The strain normal to the plane of Co2Sb2SO (Pm) is to reach -1.3 %, within 0.1 %, by a suitable choice of biaxial strain in the (010) plane. Calculations with PBE in VASP 6.6.1 find it. The available settings are limited to -1.5, -0.75, +0.75 and +1.5 %.

We begin at -1.5 % and obtain 1.4 %.
Because a crystal that is stretched in a plane usually gets thinner across it, a result that is too high calls for +0.75 % next. It gives -0.6 %.
Drawing a straight line through the last two points puts the target near +1.54 %. We run the nearest setting, +1.5 %, and get -1.3 %.
This lies within the tolerance, so the search ends after three runs.

All runs described above appear in the table below, in the sequence in which they were carried out.

```
strain (%),normal strain (%)
-1.5,1.4
0.75,-0.6
1.5,-1.3
```